This section determines the strain along [111] under uniaxial stress at which the volume per atom of BP (zinc blende) equals 11.40 Å³ to within 0.01 Å³, using PBE+D3(BJ) calculations in GPAW. Only the settings -0.75, 0, +0.75 and +1.5 % are accessible to the calculations.

The initial run is made at 0 % and yields 11.47 Å³.

The current value is too high. It is known that stretching a crystal usually gives it more volume. The search therefore moves to -0.75 %, which yields 11.40 Å³. This value meets the target of 11.40 Å³ within the tolerance, and no further run is needed.